# Finding the biaxial strain in the (110) plane that gives YN (rock salt) a chosen in-plane stress

The in-plane stress of YN (rock salt) is to be brought to −3.4 GPa, within 0.6 GPa, by choosing the biaxial strain in the (110) plane. revM06 calculations in VASP are used. Runs can be made at -1.6, -0.8, +0.8 and +1.6 % only.

The first run is made at −1.6 %. The result is −6.7 GPa.

The result so far was too low. Since more stretching needs more tensile stress, the next run used −0.8 %. It gave −3.3 GPa.

The value is within the tolerance of the target, so the search stopped.